Task: find the strain along [010] under uniaxial stress at which the volume per atom of CaSi (Cmcm) reaches 22.765 Å³, within 0.020 Å³. Calculations use PBEsol in SIESTA 5.4.2. Runs are possible at -3, -2, -1 and 0 % only.

Run 1 at 0 % gives 23.044 Å³. The last result was too high. The next step follows because stretching a crystal usually gives it more volume. It is −1 %, which gives 22.907 Å³. A linear estimate puts the target near −2.0 %. The run at −2 %, the nearest available, gives 22.772 Å³. The target was 22.765 Å³. This result is within the tolerance, so the search stops.